**Zr2TiNiSi4 (Pm): the biaxial strain in the (010) plane that gives a chosen volume per atom**

At which biaxial strain in the (010) plane does the volume per atom of Zr2TiNiSi4 (Pm) come to 15.222 Å³? The tolerance is 0.030 Å³. Runs are done with PBEsol in VASP. The choice is limited to -3, -2, -1 and 0 %. Runs at other settings are not possible.

At 0 %, the first calculation gives 15.589 Å³. The result is too high. From physics, stretching a crystal usually gives it more volume. That points to −2 % as the next setting. −2 % gives 15.242 Å³. The value is within the tolerance. The target was 15.222 Å³. Runs made: two runs.